### A search over the pressure for a wanted mean nearest-neighbour distance of SiGe (C2/c)

The aim of this experiment is to find the pressure at which SiGe (C2/c) has a mean nearest-neighbour distance of 2.3740 Å, with a tolerance of 0.0009 Å. The runs use r2SCAN in VASP. We can perform runs at 0, 0.5, 1, 1.5 and 2 GPa, but at no other settings.

We begin at 0 GPa, which yields 2.3781 Å. Because pressure usually brings the atoms closer together, a result that is too high tells us which side to search next. The protocol takes 1 GPa and obtains 2.3691 Å. From the last two results a linear estimate of 0.46 GPa follows. The nearest available setting to this is 0.5 GPa, which gives 2.3735 Å. The result lies close enough to the target of 2.3740 Å, and the search stops after three runs.